For Sc5AlInN7 (Cm), I searched for the biaxial strain in the (001) plane that gives a band gap of 0.63 eV, within 0.01 eV. The runs used PBEsol in VASP. The settings available to me are -2.4, -1.6, -0.8 and 0 %, and nothing in between.

Starting at 0 %, I got 0.71 eV. My first run sat at the very end of the available settings. Its value came out too high. So the search can only move in one direction. I ran -0.8 % next. The result is 0.68 eV. A linear estimate through the last two runs points to about -2.13 %. -2.4 % is the nearest setting available, and it gives 0.58 eV. Drawing a straight line through the last two points puts the target near -1.60 %. The nearest setting I can use is -1.6 %. It gives 0.63 eV. This one is within the tolerance. The search is finished.